Selection among crystals of space group I4/mmm that contain fluorine by volume per atom

Problem: from 15 crystals of space group I4/mmm that contain fluorine, find a crystal with a volume per atom of 16.7 Å³ (tolerance 0.4 Å³). The volume per atom is computed with PBEsol in Quantum ESPRESSO for one candidate at a time. The mean atomic mass of each candidate is known beforehand. The values are:

\begin{tabular}{lr}
\hline
candidate & mean atomic mass (u) \\
\hline
Rb2ZnF4 & 45 \\
Zn2CdBr4F2 & 67 \\
K2MgF4 & 25 \\
Ag5I4F & 107 \\
Ag5Br4F & 88 \\
ScAlTl2F8 & 53 \\
Ba2Mn2Se2OF2 & 66 \\
Ba2NiF6 & 50 \\
Ba2PdF6 & 55 \\
Rb2MgF4 & 39 \\
Na3Li2F5 & 18 \\
Mg3Br4F2 & 48 \\
Cu5Br4F & 66 \\
Na5Br4F & 45 \\
Sr2Ti2Sb2OF2 & 63 \\
\hline
\end{tabular}

The choice is guided by a trend seen in earlier results for crystals of space group I4/mmm that contain fluorine: where the mean atomic mass is higher, the volume per atom is mostly larger.

The search begins with K2MgF4, and the result is 14.7 Å³. The last value is too low. Choosing a higher mean atomic mass leads to Rb2MgF4, with a mean atomic mass of 39 u, which gives 16.1 Å³. This is too low, so a crystal with a higher mean atomic mass is taken next: Rb2ZnF4, with 45 u. It gives 16.6 Å³. This crystal is the one sought, and the search ends.